One candidate at a time, calculations with vdW-DF-cx in SIESTA determine the energy above the bulk until one of 9 single layers that contain sulfur gives 0.51 J/m² within 0.01 J/m². Each candidate already has a calculated mean nearest-neighbour distance from earlier work, listed here:

```
candidate  mean nearest-neighbour distance (Å)
Ge2SeS                                   2.499
VSnS4                                    2.416
YBi2SbS6                                 2.702
HfS2                                     2.542
VWMoS6                                   2.384
Sn3S2                                    2.609
WMoS4                                    2.412
SnTeS                                    2.758
Sc2Ge2S5                                 2.599
```

Among single layers that contain sulfur, a larger mean nearest-neighbour distance mostly goes with a lower energy above the bulk, according to earlier results. The search uses this to choose candidates.

1. Ge2SeS comes first and gives 0.59 J/m².
2. The result exceeds the target. The search moves to a larger mean nearest-neighbour distance and takes Sn3S2 (2.609 Å), which gives 0.51 J/m².

This crystal meets the target of 0.51 J/m², so no further candidate follows.